## Selecting among crystals that contain nitrogen by volume per atom

Calculations with PBEsol+D4 in GPAW 26.7.0 are run on one candidate at a time to find which of 12 crystals that contain nitrogen has a volume per atom of 5.85 Å³, within 0.30 Å³. The known mean atomic masses of the candidates are given in the table that follows.

```
candidate          mean atomic mass (u)
ZrTiN2 (P4/mmm)                    41.8
CrN (zinc blende)                  33.0
Ta2N (CdI2 type)                  125.3
BN (wurtzite)                      12.4
HfN (NiAs type)                    96.2
HfN (zinc blende)                  96.2
Ta2CN (P4/mmm)                     97.0
GaN (zinc blende)                  41.9
TaN (rock salt)                    97.5
BN (zinc blende)                   12.4
TaN (WC type)                      97.5
GaN (wurtzite)                     41.9
```

Among crystals that contain nitrogen, earlier results indicate that a higher mean atomic mass mostly goes with a larger volume per atom, so the search was steered by the mean atomic mass of each candidate. A first calculation, for HfN (NiAs type), returns 11.33 Å³. Since the value lies above the target, the search moves to a lower mean atomic mass and takes BN (wurtzite) (12.4 u), which yields 5.81 Å³. This crystal is the one that was looked for, and the search stopped here.